Here we search for a band gap of 0.400 eV, within 0.100 eV, among 16 crystals of three elements. Candidates are calculated one at a time with PBEsol in Quantum ESPRESSO 7.5. We start from the formation energy of each candidate, which earlier calculations provide. The values are collected below.

| candidate | structure | formation energy (eV/atom) |
|---|---|---|
| NiRuSi | P-62m | −0.3915 |
| Al2SbAs | F-43m | −0.2422 |
| V3Sb2Se3 | P-62m | −0.1854 |
| LaCO | C2/m | −1.9060 |
| TaAlCo | Cmmm | −0.1893 |
| Al5B2P7 | Imm2 | −0.3825 |
| Al5BP6 | Cm | −0.4641 |
| ZrHf2O6 | I4/mmm | −3.5535 |
| Mg4Sb2O | I4/mmm | −1.0164 |
| MnSeO4 | Cmcm | −0.9729 |
| Ru4Si3Ge | R3 | −0.5974 |
| AlAgTe2 | I-42d | −0.2825 |
| TaNbC2 | R-3m | −0.6732 |
| Ca4OF6 | P4_2/nmc | −3.7806 |
| Ta2Te2O9 | Fdd2 | −1.9606 |
| Fe4TeSe3 | Pmm2 | −0.0527 |

Earlier results tell us something useful here: among crystals of three elements, the band gap is mostly smaller when the formation energy is higher. The choice of candidates follows this trend.

Starting with Ca4OF6, we get a band gap of 4.856 eV. That is too high, so the next candidate should have a higher formation energy: Al5B2P7, with −0.3825 eV/atom. It gives 0.764 eV. Drawing a straight line through the last two points, we expect the target at a formation energy of about −0.0802 eV/atom. We pick Fe4TeSe3, whose formation energy of −0.0527 eV/atom is nearest, and get 0.000 eV. From a linear estimate based on the last two runs, the target should lie at a formation energy near −0.2254 eV/atom. The closest candidate left is Al2SbAs, with −0.2422 eV/atom. Its result is 0.440 eV. We are within the tolerance now, so the search stops here with this crystal after four runs.